Which of 12 crystals of space group R-3m has an electron–phonon coupling constant of 0.382, within 0.010? This is found by calculations with r2SCAN in the unnamed plane-wave code, one candidate at a time. Earlier calculations give the following values of Drude plasma energy for the candidates.

| candidate | Drude plasma energy (eV) |
|---|---|
| Ta2Al3Co | 3.386 |
| Sc2GeSe | 2.447 |
| Ru | 7.683 |
| TiNiSi4 | 3.255 |
| ZrVC2 | 4.561 |
| Sc2AsTe | 3.751 |
| ScZrN2 | 6.525 |
| ScTiN2 | 5.712 |
| V2GaC | 4.075 |
| ScHfN2 | 6.772 |
| Pd | 6.112 |
| CuAgSn | 6.407 |

The choice is guided by earlier results for crystals of space group R-3m. In these, a higher Drude plasma energy mostly went with a larger electron–phonon coupling constant.

The first candidate is ScHfN2. Its electron–phonon coupling constant comes out as 0.437. The result is too high. A lower Drude plasma energy is therefore sought. CuAgSn is chosen (6.407 eV), and it gives 0.373. The crystal sought has therefore been found.